Finding a target effective electron mass among crystals that contain lead

Among 11 crystals that contain lead, one with an effective electron mass of 0.25 mₑ ± 0.02 mₑ is to be found. PBEsol calculations in CP2K are made for one candidate at a time. The band gap of each candidate, known from earlier calculations, is listed in the table below.

```
candidate           band gap (eV)
Pb2SO5 (C2/m)                2.86
KPb2Br5 (I4/mcm)             2.83
Cd2PbF6 (I4/mmm)             2.48
WMoPb2O8 (I-4)               2.71
PbClF (P4/nmm)               3.29
Cd2Pb3Te2S3 (R3m)            0.41
PbAs2O6 (P-31m)              1.96
CaZrTiPbO6 (F-43m)           2.44
BaZr2PbO6 (Pmm2)             3.28
GePbTeS (R3m)                0.43
HfSnPb2O6 (Pmm2)             2.17
```

Among crystals that contain lead, a larger band gap has mostly been found together with a larger effective electron mass in earlier results. The choice of the next candidate was guided by this.

The first candidate is Cd2PbF6, for which 0.43 mₑ is obtained.

Since the value is too high, a smaller band gap is looked for. PbAs2O6 (1.96 eV) is chosen and gives 0.33 mₑ.

The value lies above the target, and a candidate with a smaller band gap is taken: GePbTeS (0.43 eV), which gives 0.14 mₑ.

Search outcome: no match. According to the guiding rule and the values computed so far, the wanted crystal should have a band gap in the range 0.43 eV to 1.96 eV. No candidate left untested falls within this range. The closest value, 0.33 mₑ, was given by PbAs2O6.